**Selecting among crystals of two elements by mean nearest-neighbour distance**

The question to be answered is which of 11 crystals of two elements has a mean nearest-neighbour distance of 2.72 Å, within 0.03 Å. The mean nearest-neighbour distance is calculated for one candidate at a time with LDA in VASP 6.6.1.

The following table gives the known mean atomic mass of every candidate.

```json
[
  {"candidate": "SnO2 (fluorite)", "mean atomic mass (u)": 50.24},
  {"candidate": "TaAs2 (I4/mmm)", "mean atomic mass (u)": 110.26},
  {"candidate": "NbSn2 (Fddd)", "mean atomic mass (u)": 110.11},
  {"candidate": "CoPb2 (I4/mcm)", "mean atomic mass (u)": 157.78},
  {"candidate": "WMo7 (P2/m)", "mean atomic mass (u)": 106.94},
  {"candidate": "NiSi2 (fluorite)", "mean atomic mass (u)": 38.29},
  {"candidate": "Mg3Al4 (C2/m)", "mean atomic mass (u)": 25.83},
  {"candidate": "MnRh (P4/mmm)", "mean atomic mass (u)": 78.92},
  {"candidate": "RuB2 (P6_3/mmc)", "mean atomic mass (u)": 40.90},
  {"candidate": "DyY (WC type)", "mean atomic mass (u)": 125.70},
  {"candidate": "Ni3Sn4 (C2/m)", "mean atomic mass (u)": 92.99}
]
```

Among crystals of two elements, a higher mean atomic mass has mostly been found to go with a larger mean nearest-neighbour distance. The choice of candidates is guided accordingly.

1. A first calculation is made for NiSi2, giving 2.32 Å.
2. A value below the target calls for a crystal with a higher mean atomic mass. The choice falls on MnRh (78.92 u), which yields 2.55 Å.
3. A straight line through the last two results puts the target at a mean atomic mass of about 108.95 u. Of the remaining candidates, NbSn2 comes nearest (110.11 u), and it gives 2.85 Å.
4. A straight-line estimate gives a mean atomic mass of approximately 96.59 u for the target. Of the candidates left, Ni3Sn4 lies nearest, at 92.99 u, and a value of 2.55 Å is found.
5. Drawing a straight line through the two most recent results places the target near a mean atomic mass of 102.69 u. The candidate closest to this is WMo7 (106.94 u), which yields 2.70 Å.

For WMo7, a value of 2.70 Å is found, which meets the target. The search is therefore complete after five runs.